## Search over biaxial strain in the (10-10) plane for a target density in AuPd (R-3m)

For AuPd (R-3m), we vary the biaxial strain in the (10-10) plane until the density matches 15.387 g/cm³ within 0.010 g/cm³. All runs use PET-MAD-S 1.6 in UPET. The available settings are limited to 0, +0.75, +1.5 and +2.25 %.

The search begins at 0 %, which gives 15.453 g/cm³. We know that stretching a crystal usually lowers its density. As the present value is too high, the search continues with +0.75 % and obtains 15.389 g/cm³. This value is within the tolerance, which ends the search.